**Which of the point defects in crystals that contain arsenic reaches a given maximum gap near the Fermi level**

Among 9 point defects in crystals that contain arsenic, the search looks for one with a maximum gap near the Fermi level of 0.530 eV (within 0.030 eV). Each candidate is calculated separately with rSCAN in GPAW. Previous calculations provide the change in volume per atom of each candidate. They are summarised in the table below.

```
candidate   crystal structure                      defect  change in volume (%)
Al2SbAs                  P3m1                    16.7% Zn                  -0.6
AlGa2AsP2                P3m1  In-doped, cell of 24 atoms                   1.9
Al2GaBAs4                  Pm  Ge-doped, cell of 32 atoms                   3.2
GaInAsP                  P3m1  Se-doped, cell of 32 atoms                   0.9
AlGa2InAs4                 Pm                      25% Se                   3.4
CaGa2As2                 R-3m  Cd-doped, cell of 35 atoms                   0.8
Al2Ga4AsP5                 Cm                      25% Sn                   5.0
AlGa2As3                   Pm  Te-doped, cell of 24 atoms                   3.4
YAlAsP                   Pmm2                      25% Si                  -1.5
```

The choice of candidates is guided by earlier results for point defects in crystals that contain arsenic. In these, a larger change in volume per atom has mostly come with a larger maximum gap near the Fermi level.

Te-doped AlGa2As3 is calculated first, with a result of 1.140 eV. Too high, so the next choice is Se-doped GaInAsP, whose change in volume per atom is smaller (0.9 %). The result is 0.523 eV. The search stops here, since this crystal is the one that was looked for.